**Identifying point defects in crystals that contain potassium with a target defect formation energy**

The aim is to identify, from 13 point defects in crystals that contain potassium, a crystal whose defect formation energy equals 1.178 eV with a tolerance of 0.200 eV. Candidates are calculated one after another with SevenNet-l3i5 in SevenNet. The outward shift of the neighbours of each candidate, known from earlier calculations, is listed below.

| candidate | crystal structure | defect | mean outward shift of neighbours (Å) |
|---|---|---|---|
| K2PdC2 | P-3m1 | Pd vacancy, cell of 29 atoms | 0.03 |
| CsK3Cl4 | Pm-3m | K-on-Cs antisite, cell of 32 atoms | -0.15 |
| K2Na3F5 | R-3m | F vacancy (site 2 of 3), cell of 29 atoms | 0.16 |
| KBiS2 | R-3m | Bi vacancy, cell of 27 atoms | 0.24 |
| KNaTiO3 | C2/c | Na vacancy, cell of 35 atoms | 0.11 |
| KFeSe2 | C2/c | Fe vacancy, cell of 31 atoms | -0.15 |
| K3TaNb2O9 | P4mm | O vacancy (site 3 of 6), cell of 29 atoms | 0.09 |
| K2ZrSb2S6 | P-3 | S-on-Sb antisite, cell of 33 atoms | -0.19 |
| KCrP2S7 | C2 | P-on-S antisite (site 3 of 4), cell of 33 atoms | -0.04 |
| KYSO | Pmm2 | Y-on-K antisite, cell of 32 atoms | -0.48 |
| K2NaCl3 | P-3m1 | Cl vacancy (next to 3 K and 3 Na), −1.2% biaxial strain in the (0001) plane, cell of 23 atoms | 0.16 |
| K2TaNbO6 | P4mm | O vacancy (next to 1 Nb), cell of 29 atoms | 0.19 |
| KInS2 | R-3m | In-on-K antisite, cell of 28 atoms | -0.01 |

The choice of candidates is guided by the observation, from earlier results for point defects in crystals that contain potassium, that a larger outward shift of the neighbours tends to coincide with a higher defect formation energy.

For the first candidate, the Na vacancy in KNaTiO3, the calculated defect formation energy is 3.165 eV.

Since the result lies above the target, the next candidate should have a smaller outward shift of the neighbours. The choice is the K-on-Cs antisite in CsK3Cl4 (-0.15 Å), giving -0.287 eV.

A linear estimate from the last two results suggests that the target corresponds to an outward shift of the neighbours near -0.04 Å. The nearest remaining candidate is the P-on-S antisite in KCrP2S7, with -0.04 Å, which yields 1.317 eV.

The target is reproduced within the tolerance, and this crystal is accordingly selected.